Setting the mean nearest-neighbour distance of AlGaO3 (R-3) by adjusting the thickness of a film with (0001) faces

This page records a search for the thickness of a film with (0001) faces at which the mean nearest-neighbour distance of AlGaO3 (R-3) comes to 1.8058 Å, with a tolerance of 0.0030 Å. All runs use PET-OMAD-S+D3(BJ) in UPET 0.3.1. The set of possible runs is fixed: 4.4, 8.8, 13.3 and 17.7 Å.

Starting at 13.3 Å, the result is 1.8569 Å. That is too high, and a single run does not show which way to go, so a second run is made at 8.8 Å. It gives 1.8499 Å. The result moved towards the target without reaching it, so 4.4 Å, further along, is next. It yields 1.8053 Å. This is within tolerance. The answer is 4.4 Å, where the value is 1.8053 Å, found after three runs.